Aim of this experiment: find, among 11 crystals that contain cadmium, one with a formation energy of -1.96 eV/atom (tolerance 0.07 eV/atom). Method: MACE-MPA-0+D3(BJ) in MACE, one candidate after the other. The table below lists the volume per atom of each candidate, known from earlier calculations.

```
candidate	volume per atom (Å³)
MgCd2HgS4 (Cm)	24.71
Cd2TeSe (P3m1)	32.00
ZnCd3Te2Se2 (Cmm2)	30.15
MgCdO2 (P3m1)	14.12
Cd8Te6SeS (Pmm2)	32.81
ZnCdSiO4 (I2_12_12_1)	12.77
MgZnCdO3 (P3m1)	13.43
Zn4Cd4Te7S (Cm)	30.36
ZnBe6CdO8 (Imm2)	8.99
CaY4CdSe8 (F-43m)	29.39
CdSn5O6 (Cm)	18.01
```

To guide the choice, we rely on a trend seen in earlier results for crystals that contain cadmium: where the volume per atom is larger, the formation energy is mostly higher as well. We start with MgCd2HgS4 and obtain a formation energy of -0.76 eV/atom. The value exceeds the target. A candidate with a smaller volume per atom is ZnBe6CdO8 (8.99 Å³), and its result is -2.31 eV/atom. A straight line through the last two results puts the target at a volume per atom of about 12.54 Å³. Of the remaining candidates, ZnCdSiO4 (12.77 Å³) comes nearest. It gives -2.08 eV/atom. The last two results, on a straight line, point to a volume per atom of roughly 14.74 Å³. Among those left, MgCdO2 is closest (14.12 Å³). Result: -1.95 eV/atom. This value matches the target of -1.96 eV/atom, so the crystal is the one sought, and we stop here.